# Finding the biaxial strain in the (0001) plane at which W2Mo2Se5S3 (P3m1) reaches a target minimum direct gap

To find the biaxial strain in the (0001) plane that brings the minimum direct gap of W2Mo2Se5S3 (P3m1) to 1.28 eV (tolerance 0.02 eV), we ran a series of GFN1-xTB calculations in tblite. Only the settings -3, -2, -1 and 0 % are accessible in the present set of runs.

Our initial setting of 0 % gives 0.92 eV. -2 % was tried next, because the first run, made at the end of the range of settings, gave a value that was too low and left candidates on one side only. It gave 1.15 eV. At -3 %, the setting closest to the linear estimate of -3.1 %, the result is 1.29 eV. No further settings were tried, as this value falls within the tolerance. The search thus required three runs.